I wanted to find the biaxial strain in the (001) plane at which BaCrO2 (P4/mmm) has a mean nearest-neighbour distance of 2.155 Å (tolerance 0.002 Å), so I ran VASP with PBE at several settings. The settings available to me are -3, -2, -1 and 0 %, and nothing in between.

The first calculation was at 0 %. It came out at 2.200 Å. The value so far was too high. Since stretching a crystal usually moves its atoms apart, I knew which side to go to, and the next run at -1 % gave 2.185 Å. A linear estimate from the two latest runs gives about -3.0 %. The nearest available setting is -3 %, and there the result was 2.156 Å. This meets the target of 2.155 Å within the tolerance, and I ended the search after three runs.